This search looks among 10 films that contain zinc for one with an electron affinity of 5.89 eV, within 0.06 eV. Candidates are calculated one by one with PBE+D3 in GPAW. The crystal structures were relaxed beforehand with another method, PBE. The band gap of every candidate is known from earlier calculations. We list them below.

```
candidate         crystal structure    film  band gap (eV)
ZnSn2O5(001)                   Cmcm  15.6 Å           0.62
MgZnCdTe3(11-20)               P3m1   9.1 Å           1.77
Zn2SeS(10-10)                P6_3mc  10.3 Å           1.40
ZnSnO3(100)                    C2/m  10.4 Å           1.61
ZnBe3O4(010)                   Amm2  17.0 Å           2.45
ZnO(001)                  rock salt  13.0 Å           0.70
Zn2TeSe(11-20)                 P3m1   8.4 Å           1.85
MgZnSe2(11-20)                 P3m1   8.3 Å           2.36
ZnCdTe2(11-20)                 P3m1   9.0 Å           1.77
ZnS(11-20)                 wurtzite   3.8 Å           3.32
```

For films that contain zinc, earlier results link the band gap and the electron affinity. A larger band gap mostly means a smaller electron affinity. The choice of candidates follows this rule.

1. The search begins with Zn2TeSe(11-20). Its electron affinity is 3.70 eV.
2. Too low. A crystal with a smaller band gap is next. ZnO(001) has 0.70 eV and gives 4.50 eV.
3. The result is below the target. The next choice is ZnSn2O5(001), with a smaller band gap of 0.62 eV. It gives 5.86 eV.

The target of 5.89 eV is met by ZnSn2O5(001), with 5.86 eV, after three runs.